## Progress on finding the share of Ba replaced by Sr that gives BaO (NiAs type) the wanted band gap

Using PBEsol in FLEUR, we searched for the share of Ba replaced by Sr that brings the band gap of BaO (NiAs type) to 2.599 eV, with a tolerance of 0.030 eV. All calculations start from structures that had previously been relaxed with r2SCAN. Only the settings 0, 33.3, 66.7, 83.3 and 100 % were available for runs, and no values between them have been computed.

Our starting point was 83.3 %, where the calculation gave 2.833 eV. That was higher than wanted, but one run could not show which way to go, so we probed at 100 % as well and found 2.961 eV. The last two runs, joined by a straight line, point to about 53 %. At 66.7 %, the nearest setting we could use, the calculation gave 2.690 eV. The value moved toward the target but did not reach it, so we pushed on to 33.3 % and obtained 2.581 eV. Since this is within the tolerance, the search was complete.